Setting the mean nearest-neighbour distance of Sc2AlInO6 (R3) by variation of biaxial strain in the (0001) plane

Using LDA in the unnamed code, runs on Sc2AlInO6 (R3) are made at several values of biaxial strain in the (0001) plane until the mean nearest-neighbour distance comes to 1.9629 Å, within 0.0010 Å. It should be recorded that runs were possible at 0, +0.5, +1 and +1.5 % and at no other settings.

A first calculation was made at 0 %. It gave 1.9559 Å.

The present result is too low, and because stretching a crystal usually moves its atoms apart, the appropriate side of the range is clear. The next run, at +1 %, returned 1.9655 Å.

A straight line through the last two runs reaches the target at about +0.73 %. The nearest available setting, +0.5 %, gave 1.9607 Å.

No available setting gives a result within the tolerance. The two settings on either side of the target of 1.9629 Å are +0.5 % and +1 %, and the closer of them is +0.5 %, which gave 1.9607 Å. Linear interpolation between their results indicates a setting of about +0.73 %.